For InAgBr2 (P-3m1), we search for the biaxial strain in the (0001) plane that gives a minimum direct gap of 2.03 eV within 0.01 eV. The calculations use r2SCAN in VASP 6.6.1. The calculations start from crystal structures relaxed with PBE. Calculations are possible at 0, +1.5, +3 and +4.5 % and at no intermediate or further settings.

The first run, at 0 %, gives 2.13 eV.

A first result above the target at the outermost setting leaves only one direction open. The search therefore turns to +3 % and finds 1.95 eV.

From a linear estimate through the last two runs, the target lies at about +1.7 %. The closest setting we can use is +1.5 %, which gives 2.04 eV.

This lies within the tolerance of the target, so the search ends.